### On the strain along [1-100] under uniaxial stress required for a given minimum direct gap of NaLiTa2O6 (R32)

At what strain along [1-100] under uniaxial stress does the minimum direct gap of NaLiTa2O6 (R32) reach 2.83 eV, to within 0.01 eV? This question is addressed here by calculations with PBE in VASP. The set of settings at which calculations were possible is limited to 0, +1.5, +3 and +4.5 %.

The search begins at +3 %, where the value obtained is 2.93 eV. The value lies above the target. To establish the direction in which to proceed, a second run is made at 0 %, with the result 3.02 eV. The change took the value further from the target. Reversing direction, a run at +4.5 % gives 2.83 eV. This value meets the target of 2.83 eV within the tolerance, so no further runs are required.